## Search over the biaxial strain in the (001) plane for a target mean nearest-neighbour distance in ZrNb2Pb3O9 (Cmmm)

The target is a mean nearest-neighbour distance of 2.1888 Å ± 0.0020 Å for ZrNb2Pb3O9 (Cmmm). The biaxial strain in the (001) plane is varied and each setting is evaluated with PBEsol in the unnamed code. Calculations are available only at the following settings: 0, +0.8, +1.6 and +2.4 %.

The search starts at 0 %, giving 2.1853 Å. The result so far is too low. Given that stretching a crystal usually moves its atoms apart, +0.8 % is chosen next and yields 2.1942 Å. No setting meets the tolerance. The target of 2.1888 Å lies between the results for 0 % and +0.8 %, which are neighbouring settings, but neither result is close enough. The closest is 0 %, at 2.1853 Å. Linear interpolation between the two places the target at about +0.31 %.